The question here is which pressure brings the minimum direct gap of SnO2 (rutile) to 0.32 eV, within 0.02 eV. I ran vdW-DF-cx in SIESTA to find it. The available runs cover 0, 1.5, 3 and 6 GPa and nothing in between.

At 0 GPa the result is 0.24 eV.

My first run used a setting at one end of the available range, and the value came out too low. That left only the settings on one side. I ran 3 GPa next, and it gave 0.40 eV.

By a linear estimate from the last two runs, the target lies near 1.5 GPa. I run the closest available setting, 1.5 GPa, and get 0.32 eV.

So the answer is 1.5 GPa, where the value is 0.32 eV, close enough to 0.32 eV. I needed three runs.